This search finds the pressure that gives Sr2Cl2O (Cmmm) a lattice parameter b of 13.4290 Å, within 0.0300 Å. Each run is a revPBE calculation in SIESTA. Only the settings 0, 1.5, 3 and 6 GPa can be computed.

The first run, at 0 GPa, gives 13.7353 Å. The current value is too high, and pressure usually shortens the lattice parameters. This points to 3 GPa as the next setting. It gives 13.4224 Å. The target is reached at 3 GPa with 13.4224 Å, after two runs in total.